# Determination of the pressure at which SrF2 (fluorite) attains a target minimum direct gap

For SrF2 (fluorite), the pressure giving a minimum direct gap of 7.372 eV, with a tolerance of 0.030 eV, was searched for. The calculations were carried out at the PBEsol level using Quantum ESPRESSO. For this search, computations are limited to the settings 0, 3, 6 and 12 GPa.

A first calculation was made at 0 GPa, yielding 6.993 eV. A value below the target was obtained in the first run, which used a setting at one end of the range. The search is therefore continued on the one remaining side, with 3 GPa. The result is 7.193 eV. A straight line through the last two runs reaches the target at about 5.7 GPa. The nearest available setting, 6 GPa, was used next and gave 7.368 eV. This lies within the tolerance, and the search is ended.